The aim is to find, among 12 point defects in crystals that contain strontium, one with a defect formation energy of 10.5 eV to within 0.4 eV. Each candidate is calculated in turn with MACE-MPA-0 in MACE.

Earlier calculations already provide the outward shift of the neighbours for every candidate, listed here.

| candidate | crystal structure | defect | mean outward shift of neighbours (Å) |
|---|---|---|---|
| SrYPb6 | Fm-3m | Sr vacancy, cell of 31 atoms | −0.11 |
| Sr2LiCoN2 | P4_2/mnm | Li-on-Co antisite, cell of 24 atoms | 0.05 |
| SrAuSi3 | I4mm | Si-on-Au antisite, cell of 25 atoms | −0.03 |
| Sr2LaRuO6 | R-3 | La-on-Sr antisite, cell of 30 atoms | −0.11 |
| Sr2GaIn2Pb | P3m1 | In vacancy (next to 3 Pb), cell of 23 atoms | −0.30 |
| Sr | bcc | Sr vacancy, cell of 31 atoms | −0.13 |
| BaSr2Ti3O9 | Cmmm | O vacancy (site 2 of 4), cell of 29 atoms | 0.09 |
| BaSrTi2O6 | Pmm2 | Ti vacancy, cell of 29 atoms | 0.14 |
| SrSiO3 | cubic perovskite | Si vacancy, cell of 39 atoms | 0.20 |
| SrLi4 | P6_3/mmc | Sr vacancy, cell of 29 atoms | 0.00 |
| BaSr2O3 | P-3m1 | Sr vacancy, cell of 23 atoms | 0.24 |
| SrNi2Ge | P6_3/mmc | Ni vacancy, cell of 31 atoms | −0.01 |

Earlier results for point defects in crystals that contain strontium show that those with a larger outward shift of the neighbours mostly have a higher defect formation energy. This guides the choice of candidates. First, the Sr vacancy in SrYPb6: the result is 1.8 eV. This is too low, so the next candidate has a larger outward shift of the neighbours: the Si vacancy in SrSiO3, with 0.20 Å. It gives 10.4 eV. The result is close enough to 10.5 eV, and this crystal completes the search.